# Steering the volume per atom of HgPbSe2 (R-3m) with the pressure

Which pressure puts the volume per atom of HgPbSe2 (R-3m) at 25.4 Å³, allowing 0.1 Å³ either way? Runs with MACE-MPA-0 in MACE provide the answer. Runs were possible at a fixed set of values, namely 0, 1.5, 3 and 6 GPa.

A first run at 0 GPa returns 26.9 Å³. The value stands too high at this point. Because pressure lowers the volume per atom, the right move is clear. The search goes to 1.5 GPa. There it finds 26.1 Å³. A straight line through the last two runs reaches the target at about 2.8 GPa. The nearest available setting is 3 GPa, which gives 25.5 Å³. The value falls within the tolerance. With three runs, the search is complete.